We determine the biaxial strain in the (001) plane for which the volume per atom of TiNbN2 (P4/mmm) equals 9.59 Å³ within 0.02 Å³, and we do so by running PBEsol calculations in VASP 6.6.1. Our runs are limited to the settings -2.4, -1.6, -0.8 and 0 %.

The first run, at 0 %, gives 9.95 Å³. The current value is too high, and stretching a crystal usually gives it more volume. The next setting is therefore -0.8 %. It returns 9.83 Å³. The last two runs suggest, by a straight line, that the target lies at about -2.40 %. We therefore run at -2.4 %, the closest available choice, and get 9.59 Å³. This meets the target of 9.59 Å³ within the tolerance, and the search finishes after three runs.